## Tuning the uniaxial stress of AlP (zinc blende) by strain along [110] under uniaxial stress

Find the strain along [110] under uniaxial stress at which AlP (zinc blende) has a uniaxial stress of -2.35 GPa, within 0.20 GPa. The runs use r2SCAN in the unnamed code. Only the settings -1.6, -0.8, +0.8 and +1.6 % can be used for runs.

Run 1, at +1.6 %, gives 2.11 GPa. With the value too high and given that more stretching needs more tensile stress, the search moves to +0.8 %. Result: 1.07 GPa.

A linear estimate gives about -1.83 %. The nearest setting that can be run is -1.6 %. It gives -2.25 GPa. The result meets the target -2.35 GPa within the tolerance, so no further run is needed.